**How the thickness of a film with (110) faces sets the electron affinity of BN (zinc blende)**

In this example, the question is at which thickness of a film with (110) faces the electron affinity of BN (zinc blende) reaches 3.858 eV, within 0.010 eV. To answer it, we run calculations with rSCAN in VASP 6.6.1. The structures used here were relaxed beforehand with a different method, PBEsol. For this question, the allowed settings are 5.1, 7.6, 10.2 and 12.7 Å. A run at any other setting is not possible.

The first calculation, at 10.2 Å, gives 3.881 eV. Since the result is too high and a single run cannot show the direction, we try 7.6 Å next, which gives 3.857 eV. Here the result matches the target of 3.858 eV within the tolerance, and the search ends.